Among 12 crystals of space group P3m1 that contain nitrogen, we seek one with a Fermi velocity of 3.892 ×10⁵ m/s within 0.200 ×10⁵ m/s. The calculations use PBE as implemented in CP2K, one candidate at a time.

The table gives the mean nearest-neighbour distance of the candidates, taken from earlier calculations.

```
candidate,mean nearest-neighbour distance (Å)
TaWN2,1.967
TaVN2,1.913
CoSnN2,2.031
TiWN2,1.949
NbVN2,1.913
ZrPbBiN,2.521
AlWCN,1.965
ZrPbSbN,2.487
ZrHfCN,2.302
NbWCN,2.195
TiZnSbN,2.112
TaVCN,2.146
```

Previous results on crystals of space group P3m1 that contain nitrogen indicate that the Fermi velocity is mostly higher where the mean nearest-neighbour distance is larger. The search relies on this trend.

1. The search begins with ZrPbBiN. Its Fermi velocity is 8.625 ×10⁵ m/s.
2. The value lies above the target, so we move to a smaller mean nearest-neighbour distance. CoSnN2 has 2.031 Å and gives 3.205 ×10⁵ m/s.
3. Fitting a straight line to the last two results gives a mean nearest-neighbour distance of about 2.093 Å. Of the candidates left, TiZnSbN lies closest with 2.112 Å. The calculation returns 2.392 ×10⁵ m/s.
4. Contrary to the trend, TiZnSbN takes us further from the target. This shows that the mean nearest-neighbour distance does not decide everything. We continue. Since the value is below the target, we try ZrHfCN, with a larger mean nearest-neighbour distance of 2.302 Å. This gives 5.191 ×10⁵ m/s.
5. By a linear estimate, the target corresponds to a mean nearest-neighbour distance of about 2.214 Å. NbWCN, at 2.195 Å, is the nearest remaining choice. It yields 3.839 ×10⁵ m/s.

It matches 3.892 ×10⁵ m/s within the tolerance. The search ends after five runs.